Among 12 films that contain manganese, one with a net spin moment per atom of 1.618 μB (tolerance 0.060 μB) is wanted. Candidates are calculated singly with r2SCAN in VASP 6.6.1. Structure relaxation was done earlier, with PBE.

Earlier calculations give the following values of density of states near the Fermi level for the candidates.

```
candidate          crystal structure                     film  DOS within 0.2 eV of the Fermi level (states/eV per atom)
Mn3CrB4(001)                       –   8 Å, Cr at the surface                                                       0.49
Mn3Al5Fe2Ge5(100)                  –  10 Å, Fe at the surface                                                       0.41
MnGaGe(100)                   P4/nmm                    9.9 Å                                                       0.48
MnFeCoPt(110)                   P4mm                    6.1 Å                                                       0.54
MnGa(110)                     P4/mmm                    9.6 Å                                                       0.60
MnCoPd2(110)                    Pmmm                    4.4 Å                                                       0.53
MnFe2Co(110)                    P4mm                    8.0 Å                                                       0.83
LaMnSi2(001)                    Cmcm                    4.0 Å                                                       0.48
MnNiAs(110)             half-Heusler                    6.0 Å                                                       0.40
Mn3Sn(0001)                 P6_3/mmc                    8.6 Å                                                       0.82
MnNi2Mo(001)                       –  11 Å, Mn at the surface                                                       1.05
MgMnGe(100)                   P4/nmm                    9.7 Å                                                       0.44
```

Among films that contain manganese, a higher density of states near the Fermi level has mostly gone with a larger net spin moment per atom in earlier results. The search uses this to pick candidates.

1. Starting with MnGaGe(100), we obtain a net spin moment per atom of 0.986 μB.
2. Below the target, so the search turns to a higher density of states near the Fermi level. MnGa(110), at 0.60 states/eV per atom, yields 1.607 μB.

This crystal matches the target of 1.618 μB, and the search ends after two runs.